**Finding the strain along [100] under uniaxial stress at which SiSn (Imm2) reaches a target mean nearest-neighbour distance**

Calculations with PBEsol in VASP 6.6.1 determine at which strain along [100] under uniaxial stress the mean nearest-neighbour distance of SiSn (Imm2) reaches 2.570 Å within 0.001 Å. The accessible settings are limited to -2, -1, 0, +1 and +2 %.

We start at 0 %, which gives 2.561 Å.

The current value is too low, and stretching a crystal usually moves its atoms apart. Accordingly, +2 % is tried next and yields 2.570 Å. The target of 2.570 Å is thus met within tolerance, after two runs.